Tuning the mean nearest-neighbour distance of Pb2SeS (P2/m) by biaxial strain in the (010) plane

This section determines the biaxial strain in the (010) plane for which Pb2SeS (P2/m) has a mean nearest-neighbour distance of 3.0283 Å, with a tolerance of 0.0007 Å. The calculations were done with UPET at the PET-MAD-S 1.6 level. Runs are limited to -1, 0, +1 and +2 %.

Run 1 at 0 % gives 3.0209 Å. So far the value is too low. It is known that stretching a crystal usually moves its atoms apart. The next setting is therefore +2 %, which gives 3.0286 Å. This is within the tolerance, and the search ends.